We seek the pressure that brings the volume per atom of Cu2O (Pn-3m) to 11.99 Å³. The tolerance is 0.06 Å³. Calculations use r2SCAN in GPAW. Calculations are available only at 0, 4, 8, 12 and 16 GPa.

At 0 GPa, the result is 12.92 Å³. The value so far is too high. Since pressure lowers the volume per atom, the next run uses 8 GPa. It gives 12.23 Å³. Drawing a straight line through the last two results points to about 10.8 GPa. At the nearest setting, 12 GPa, the result is 11.96 Å³. The tolerance is met, and the search ends here.

The table below lists all runs in the order in which they were made.

| pressure (GPa) | volume per atom (Å³) |
|---|---|
| 0 | 12.92 |
| 8 | 12.23 |
| 12 | 11.96 |